Among 13 crystals of the CsCl type, one with a density of 9.1 g/cm³ within 0.4 g/cm³ is sought. The calculations use PBE in VASP, one candidate at a time.

Each candidate comes with a known mean atomic mass, listed here.

```
candidate  mean atomic mass (u)
SiBi                        119
GaCo                         64
TiSi                         38
CaTa                        111
PtGe                        134
TiOs                        119
NaFe                         39
SiN                          21
HfOs                        184
HfMo                        137
ZrRu                         96
CsTl                        169
ZrOs                        141
```

Guiding the choice is a rule from earlier results for crystals of the CsCl type: a higher mean atomic mass mostly comes with a higher density.

Starting with SiN, the calculation gives 3.9 g/cm³. The value lies below the target. A candidate with a higher mean atomic mass is needed. ZrRu, at 96 u, gives 9.1 g/cm³. That matches 9.1 g/cm³ closely enough, so the search stops after two runs.